Target: distance to the site's neighbours of ZnS (zinc blende) equal to 2.3266 Å (tolerance 0.0030 Å). Varied: share of Zn replaced by Cu. Method: r2SCAN+rVV10, the unnamed code. The data set contains runs at 0, 6.25, 12.5 and 25 % and at no other settings.

At 6.25 %, the first calculation yields 2.2779 Å. The result is too low. A second point at 0 % is needed to establish the direction. It gives 2.3246 Å. This value meets the target within the tolerance, and the search is finished after two runs.